Which of these 11 crystals that contain gallium has a formation energy of -0.814 eV/atom, within 0.040 eV/atom? The formation energy is calculated for one candidate at a time with PBEsol in Quantum ESPRESSO. Earlier calculations give the mean nearest-neighbour distance for each candidate:

| candidate | structure | mean nearest-neighbour distance (Å) |
|---|---|---|
| Ga3Ni5 | Cmmm | 2.435 |
| ScGaN2 | Pmn2_1 | 1.981 |
| BaLiGaP2 | I-4m2 | 2.632 |
| Ca3GaN3 | P4/mmm | 2.097 |
| GaP | WC type | 2.575 |
| ScAl2Ga3As6 | P3m1 | 2.470 |
| AlGa5P6 | P3m1 | 2.354 |
| ScAl6GaN8 | F-43m | 1.913 |
| Ga4Cu2AsPSe4 | C222 | 2.372 |
| GaAlAs2 | P2/m | 2.466 |
| GaIn4SbAs4 | I-4m2 | 2.614 |

In earlier results for crystals that contain gallium, the formation energy was mostly higher where the mean nearest-neighbour distance was larger. This helps decide which candidate to try. Candidate one is AlGa5P6, which gives -0.428 eV/atom. The last result sits above the target. Next comes Ca3GaN3, with its smaller mean nearest-neighbour distance of 2.097 Å, and it gives -0.818 eV/atom. That matches -0.814 eV/atom within the tolerance, so this is our crystal.